Among 12 films with (11-20) faces, one with a surface energy of 3.7 J/m² ± 0.1 J/m² is sought. Each candidate is calculated in turn, using PBEsol in GPAW 26.7.0.

The mean nearest-neighbour distance of each candidate is known from earlier calculations:

| candidate | crystal structure | film | mean nearest-neighbour distance (Å) |
|---|---|---|---|
| NiIrSi4(11-20) | R-3m | 3.9 Å | 2.30 |
| LiCdSn(11-20) | P6_3/mmc | 4.8 Å | 2.92 |
| NbSi2B(11-20) | R3m | 4.7 Å | 2.18 |
| Cs2SnF6(11-20) | P-3m1 | 9.4 Å | 2.20 |
| Pb2TeS(11-20) | P3m1 | 8.6 Å | 2.83 |
| MoC(11-20) | WC type | 4.3 Å | 2.06 |
| Cs2O(11-20) | R-3m | 4.1 Å | 2.61 |
| TaMoC2(11-20) | P-6m2 | 4.4 Å | 2.08 |
| AlCu(11-20) | WC type | 12.4 Å | 2.51 |
| Al2Cu(11-20) | CdI2 type | 7.1 Å | 2.47 |
| Zn2AsI(11-20) | P3m1 | 4.2 Å | 2.42 |
| CaGaAgSb2(11-20) | P3m1 | 4.5 Å | 2.74 |

For films with (11-20) faces, earlier results indicate that surface energies mostly fall as mean nearest-neighbour distances rise. Candidates are chosen accordingly.

1. First candidate: TaMoC2(11-20). Its surface energy is 3.4 J/m².
2. The value is too low. MoC(11-20), with a smaller mean nearest-neighbour distance of 2.06 Å, comes next and gives 3.8 J/m².

With a target of 3.7 J/m², this crystal meets the criterion, and no further crystals are needed.